# Finding the biaxial strain in the (111) plane that brings CuBC4N4 (P-43m) to a chosen minimum optical phonon frequency

At which biaxial strain in the (111) plane does the minimum optical phonon frequency of CuBC4N4 (P-43m) reach 81 cm⁻¹, within 1 cm⁻¹? Calculations with PBEsol in the unnamed code answer this. Only the settings -2.4, -1.2, 0, +1.2 and +2.4 % are available for calculation.

We start at 0 % and obtain 89 cm⁻¹.
This exceeds the target. A second setting, -2.4 %, tells us more: it gives 74 cm⁻¹.
A straight line through the last two runs reaches the target at about -1.3 %. The nearest available setting is -1.2 %, and it gives 81 cm⁻¹.
The value falls inside the tolerance around the target, which ends the search after three runs.